I looked for the biaxial strain in the (10-10) plane that brings the band gap of AlGaO3 (R-3) to 3.795 eV, within 0.030 eV, using PBEsol in CP2K and trying one setting after another. The geometries come from an earlier relaxation with PBE, not from these calculations. Bear in mind that the calculations can be set up at -2.4, -1.2, 0, +1.2 and +2.4 % and at no other settings.

The first setting was +2.4 %, with a result of 3.127 eV.
Since the starting run sat at the extreme end of the range and its result was already too low, the search could only move the other way. I tried 0 % next and got 3.559 eV.
A linear estimate from the last two runs gives roughly -1.3 %, and since -1.2 % is the nearest available setting, I ran that and obtained 3.695 eV.
On a straight line through the previous two points the target falls at about -2.1 %. Taking the nearest setting, -2.4 %, gave 3.796 eV.
Since this lies within the tolerance, the search was complete after four runs.